Searching crystals of space group R-3m that contain nitrogen for a target minimum direct gap

Which of 13 crystals of space group R-3m that contain nitrogen has a minimum direct gap of 2.588 eV, within 0.040 eV? We calculate the minimum direct gap with r2SCAN in GPAW, one candidate after another. A relaxation with PBEsol provides the crystal structures used here. We start from the known mean atomic mass of the candidates, listed below.

```
candidate  mean atomic mass (u)
ScGaN2                     35.7
MgSnN2                     42.8
YGaN2                      46.7
NaN3                       16.3
InAlN2                     42.5
GaAlN2                     31.2
ScInN2                     46.9
YAlN2                      36.0
ZnSiN2                     30.4
Li4NCl                     12.9
ScAlN2                     25.0
YInN2                      57.9
ZnSnN2                     53.0
```

For crystals of space group R-3m that contain nitrogen, earlier results link a higher mean atomic mass to a mostly smaller minimum direct gap, and the search relies on this link.

The search starts at YInN2, whose minimum direct gap is 2.481 eV. The value falls short of the target, so we move to ZnSnN2, whose mean atomic mass of 53.0 u is lower. It gives 1.279 eV. The result for ZnSnN2 moves away from the target, against the rule of thumb, so the mean atomic mass does not decide the matter on its own. We continue with ZnSiN2, whose mean atomic mass is lower at 30.4 u, because the last result is too low. This yields 3.427 eV. A straight line through the last two results crosses the target at a mean atomic mass near 39.2 u. We therefore calculate YAlN2, whose mean atomic mass of 36.0 u is closest, and get 2.587 eV. With this value within the tolerance, the search has found its crystal after four runs.